Among 9 lead-doped crystals that contain tellurium, I looked for one with a change in volume per atom of -1.281 % (within 0.080 %), calculating the candidates one after another with r2SCAN+D3(BJ) in the unnamed code. Here are the values of distance to the site's neighbours for the candidates, all from earlier calculations:

```
candidate,crystal structure,defect,mean distance to neighbours (Å)
Sb2Te2Se,R-3m,"Pb-doped, cell of 35 atoms",3.107
GeBiTe3,P-31m,"Pb-doped, cell of 30 atoms",3.215
Ga3InTeS3,P3m1,"Pb-doped, cell of 32 atoms",2.939
Bi2Sb2Te5S,Cm,"Pb-doped, cell of 30 atoms",3.187
Sb2TeSe2,R3m,"Pb-doped, cell of 35 atoms",3.043
Bi3Te2S,P-3m1,"Pb-doped, cell of 36 atoms",3.194
GaIn3Te2Se2,P3m1,"Pb-doped, cell of 32 atoms",2.954
Bi3SbTe3Se3,Cm,"Pb-doped, cell of 30 atoms",3.131
In3Te4,R-3m,"Pb-doped, cell of 28 atoms",3.135
```

The choice of candidates is guided by earlier results for lead-doped crystals that contain tellurium, in which a larger distance to the site's neighbours has mostly gone together with a smaller change in volume per atom. The search begins with Pb-doped GaIn3Te2Se2, for which the change in volume per atom is 1.077 %. That is too high, so the next candidate should have a distance to the site's neighbours that is larger: Pb-doped Bi3Te2S, with 3.194 Å. It gives -0.221 %. Being too high, this calls for a candidate with a distance to the site's neighbours that is larger. Pb-doped GeBiTe3, at 3.215 Å, gives -1.330 %. That matches the target of -1.281 %, and the search ends after three runs.